## Finding the shear strain between [001] and [110] that gives BaSnO3 (cubic perovskite) the wanted maximum zone-centre phonon frequency without LO shift

For BaSnO3 (cubic perovskite) I looked for the shear strain between [001] and [110] that gives a maximum zone-centre phonon frequency without LO shift of 596.9 cm⁻¹, accepting a deviation of up to 0.5 cm⁻¹. The calculations were done with PBE+D3(BJ)-ATM in the unnamed code. My runs are limited to 0, +1.2, +2.4 and +3.6 %.

My first setting was 0 %, which gives 592.6 cm⁻¹.

I began at one end of the available settings. The value was too low, so the only settings left to try were on one side, and I continued with +1.2 %. It gave 595.4 cm⁻¹.

The straight line through the last two results meets the target at about +1.8 %. At +2.4 %, the closest setting, the result is 598.1 cm⁻¹.

I have to report that none of the settings fits. +1.2 % and +2.4 % are neighbours and bracket 596.9 cm⁻¹, but both are outside tolerance. Of the two, +2.4 % is closer at 598.1 cm⁻¹. A linear estimate between them gives about +1.9 %.